For ZrSiO4 (I-4m2), the thickness of a film with (100) faces is to be found at which the electron affinity equals 2.845 eV within 0.006 eV. To this end, a series of calculations is performed in CP2K 2026.2 with PBE. Runs were possible at 3.7, 5.6, 7.4 and 9.3 Å only, and the discussion below is confined to these settings.

At 9.3 Å, the initial calculation yields a value of 2.826 eV. An extreme setting was chosen for the first run, and the result falls short of the target. Consequently the search is confined to one side of the range. The next run, at 5.6 Å, returns 2.888 eV. Since the results at 5.6 Å and 9.3 Å bracket the target, an intermediate setting, 7.4 Å, is chosen next. The result is 2.842 eV. The deviation from the target is within the tolerance. The search is accordingly complete after three runs.